**Finding the right share of Si replaced by Ge for a chosen density in Si (Ia-3)**

We look for the share of Si replaced by Ge that gives Si (Ia-3) a density of 4.1 g/cm³, within 0.1 g/cm³. Each run is a PBE calculation in CP2K. Runs were possible at a fixed set of settings only. These were 0, 37.5, 50, 87.5 and 100 %.

At 37.5 %, the calculation gives 3.8 g/cm³. The result is below the target. We need a second point to learn the direction. At 87.5 %, we get 5.1 g/cm³. Draw a straight line through the last two points. It reaches the target near 49 %. At 50 %, the nearest option, the result is 4.1 g/cm³. The target is reached, and the search ends after three runs.

Below is a list of every run, from first to last.

| share replaced (%) | density (g/cm³) |
|---|---|
| 37.5 | 3.8 |
| 87.5 | 5.1 |
| 50 | 4.1 |